**Selection from crystals of space group P3m1 by mean nearest-neighbour distance**

The mean nearest-neighbour distance was to come to 2.757 Å, within 0.030 Å, for one of 11 crystals of space group P3m1. The candidates were calculated singly with rev-vdW-DF2 in CP2K.

Known values of the mean atomic mass for the candidates were as follows:

```
candidate	mean atomic mass (u)
ZrSn2Se3S3	73.5
ZrSnTe4	120.1
Al5InN6	27.8
HfTiSe2S2	74.7
SrAlSiH	35.9
WMoTe3S	115.8
ZrMoCN	53.3
GeBi3SbS7	87.1
WSnSe4	103.1
HfTeSe	128.4
Hf2Se3S	104.3
```

The candidates were ordered using earlier results for crystals of space group P3m1: in those, a higher mean atomic mass mostly meant a larger mean nearest-neighbour distance.

The search began with ZrMoCN, which gave 2.235 Å.

This was too low, so a crystal with a higher mean atomic mass came next: WMoTe3S, whose mean atomic mass was 115.8 u. It gave 2.654 Å.

The result was too low. Next came HfTeSe, with a higher mean atomic mass of 128.4 u, which gave 2.756 Å.

This crystal met the target within the tolerance, so the search ended here.